Which of 12 crystals that contain silver gives a minimum optical phonon frequency of 68 cm⁻¹? We accept results within 2 cm⁻¹. Calculations use PET-OMat-S in UPET 0.3.1, one candidate at a time.

Earlier calculations give the bulk modulus of each candidate. The table below lists them.

| candidate | structure | bulk modulus (GPa) |
|---|---|---|
| Ni4CuAgSn2 | P4/mmm | 141 |
| Al2Cu3Ag | P3m1 | 110 |
| BaGa4Ag3 | P4/mmm | 50 |
| Ga3Ag2 | P-3m1 | 65 |
| LiAg3Cl4 | P-43m | 27 |
| Co2Ni2Ag | R-3m | 163 |
| AlAgTeS | I2_12_12_1 | 44 |
| ZnInAgTe3 | Cm | 37 |
| Cu2AgIr | P2/m | 166 |
| ZrAg3B2 | P6/mmm | 140 |
| Li6ZnAg | R-3m | 24 |
| CoCu5AgPt | Pmm2 | 147 |

Among crystals that contain silver, a higher bulk modulus mostly goes with a higher minimum optical phonon frequency. This comes from earlier results. It helps us pick the next candidate. For Co2Ni2Ag, the first candidate, we get 59 cm⁻¹. This is too low. So we pick a crystal with a higher bulk modulus: Cu2AgIr, at 166 GPa. It gives 68 cm⁻¹. This is the crystal the search was after. It took two runs to find it.